At which thickness of a film with (001) faces does the electron affinity of BaMoS4 (I4_1/a) reach 4.573 eV, within 0.020 eV? We answer this with r2SCAN calculations in VASP. Runs can be carried out only at 4.1, 8.1, 12.2 and 16.2 Å, with no intermediate settings.

At 16.2 Å, the initial calculation yields 4.619 eV. The opening run at the edge of the range produced a value that is too high. With one side excluded, the search continues at 12.2 Å, which yields 4.572 eV. This value falls inside the tolerance, which concludes the search.